### Looking for the right formation energy among crystals that contain bismuth

There are 8 crystals that contain bismuth to choose from, and the target is a formation energy of -0.483 eV/atom, within 0.080 eV/atom. Each candidate gets its own PBEsol calculation in VASP 6.6.1. Each candidate's mean nearest-neighbour distance has been calculated before, and the values are listed below.

```
candidate,mean nearest-neighbour distance (Å)
BaSrBiSb5 (P4/mmm),3.42
K4Ag2BiAs (Amm2),3.01
KZnBi (P4/nmm),3.07
Sr2BiSb2P (Imma),2.81
Na2AgBiSb2 (P-4m2),3.09
CuSnBi2 (Pm),2.85
TiAlBi2O6 (R-3),2.03
ScTiBi2O6 (Amm2),1.98
```

Earlier results for crystals that contain bismuth show that those with a larger mean nearest-neighbour distance mostly have a higher formation energy as well, which helps guide the choice.

To begin, CuSnBi2 is calculated. Its formation energy is 0.112 eV/atom. Too high, then. Next is Sr2BiSb2P, whose mean nearest-neighbour distance of 2.81 Å is smaller, and it yields -0.532 eV/atom. This is the crystal the search was looking for, found after two runs.